The aim is to find the pressure at which the Fermi velocity of Ca (fcc) reaches 3.10 ×10⁵ m/s, within 0.02 ×10⁵ m/s. Calculations with optB88-vdW in VASP 6.6.1 are used to answer this. Calculations are available only at the settings 0, 0.5, 1 and 2 GPa.

The initial run is made at 0 GPa and gives 3.33 ×10⁵ m/s. First run: extreme setting, value too high. Only the settings on one side remain, so 0.5 GPa comes next. Result: 3.21 ×10⁵ m/s. A straight line through the last two runs reaches the target at about 0.96 GPa. The nearest available setting is 1 GPa, which gives 3.10 ×10⁵ m/s. This is close enough to the target of 3.10 ×10⁵ m/s, and the search stops.